Task: among 10 crystals that contain silicon, find one with a density of 10.71 g/cm³, within 0.20 g/cm³. The density is calculated one candidate at a time with PBE in VASP. Known in advance, the mean atomic mass of each candidate is listed below:

```
candidate       structure  mean atomic mass (u)
LaRu3Si2           P6/mmm                  83.0
Lu2SiGeO7              Pm                  51.1
Co2Si        antifluorite                  48.7
CoPdSi2              P4mm                  55.4
ZnSiO3                R-3                  28.3
Ir4Si3Ge               R3                 115.7
Co2Pt2SiGe3            Pm                  94.3
PdRuSi2            Pmn2_1                  65.9
Hf2SiGe              Pmma                 114.4
Si7C                 P3m1                  26.1
```

For crystals that contain silicon, a higher mean atomic mass has mostly come with a higher density in earlier results, and the choice uses this. To begin, PdRuSi2 was calculated. It gives 7.72 g/cm³. To bring the value up, the next candidate has a higher mean atomic mass: Co2Pt2SiGe3 (94.3 u). It returns 10.62 g/cm³. This is the crystal that was looked for.